Suppose we need a crystal with a longitudinal speed of sound of 3.07 km/s, within 0.10 km/s, and we have 12 crystals of space group I4/mmm to choose from. The longitudinal speed of sound is calculated with SevenNet-0 in SevenNet, one candidate at a time. We can draw on earlier calculations here, since they give the mean nearest-neighbour distance of every candidate. The table that follows summarizes them.

```
candidate	mean nearest-neighbour distance (Å)
HfCu2Si2	2.422
Ba3Ru2O7	2.228
In2CdAg5	3.003
Y4AlN5	2.246
AlGa2Co3	2.485
Hf2TiC2O	2.200
Co2NiPt	2.574
Ni2PdPt	2.628
YScAl2As4	2.734
Cd4Ag5	2.932
AlIn4N5	2.229
Hf2N2O	2.027
```

For crystals of space group I4/mmm, earlier results suggest that a larger mean nearest-neighbour distance usually goes together with a lower longitudinal speed of sound. This gives us a useful hint about which candidate to try next.

1. To get started, we calculate HfCu2Si2 and obtain 4.68 km/s.
2. To bring the value down toward the target, we pick a crystal with a larger mean nearest-neighbour distance, namely YScAl2As4 with 2.734 Å. It yields 5.02 km/s.
3. The result for YScAl2As4 has moved away from the target, against our rule of thumb, which shows that the mean nearest-neighbour distance is not all that matters. We continue the search from here. Since the result is too high, the next candidate should have a larger mean nearest-neighbour distance. In2CdAg5, at 3.003 Å, gives 3.07 km/s.

So this is the crystal we were looking for, with a result close enough to 3.07 km/s. The search took three runs.